**The density of crystals that contain oxygen: a screening study**

This search looks among 13 crystals that contain oxygen for a density of 6.42 g/cm³ within 0.20 g/cm³. Candidates are taken one by one, and each is calculated with PBEsol in the unnamed plane-wave code.

The mean atomic mass of each candidate is already known and is listed below.

```
candidate,structure,mean atomic mass (u)
Ni3CuO4,Fmmm,37.95
RuPbO3,Imma,71.25
Sr3V2O8,R-3m,37.90
CaFe2Si4O12,C2,24.01
MgO,rock salt,20.15
SiGeN2O,Cc,28.95
LaSO,Cmce,62.32
AgIO4,I4_1/a,49.79
ScTaO4,Cmmm,48.32
Rh3O4,Fd-3m,53.25
Cu2PdO4,I4_1/a,42.50
NaZr2FeO6,Amm2,35.73
Ag2H6SeSO10,P1,24.64
```

We can use a trend from earlier results for crystals that contain oxygen: those with a higher mean atomic mass mostly show a higher density. First, MgO is calculated, with a result of 3.58 g/cm³. The value is too low. Cu2PdO4, whose mean atomic mass is higher at 42.50 u, comes next and gives 6.88 g/cm³. A linear estimate from the last two results places the target near a mean atomic mass of 39.38 u. The nearest remaining candidate is Ni3CuO4 (37.95 u), which yields 6.40 g/cm³. This crystal meets the target within the tolerance, and no further candidates need to be checked.